Goal: find the biaxial strain in the (001) plane that brings the minimum direct gap of SnO2 (rutile) to 0.50 eV, give or take 0.02 eV. Method: PBE+D3(BJ), code: Quantum ESPRESSO. The setup allows runs at 0, +1.5, +3 and +4.5 % and at nothing in between.

A first calculation at 0 % yields 0.79 eV. Because the first run already used an extreme setting and its value was too high, the search can only move in one direction. We tried +1.5 % next, which gives 0.66 eV.

A linear estimate from the last two runs points to about +3.3 %. We run at the closest available setting, +3 %, and get 0.56 eV. Drawing a straight line through the last two points puts the target near +3.9 %. So we go to +4.5 %, which gives 0.49 eV. That is close enough to 0.50 eV to count, so the search ends after four runs.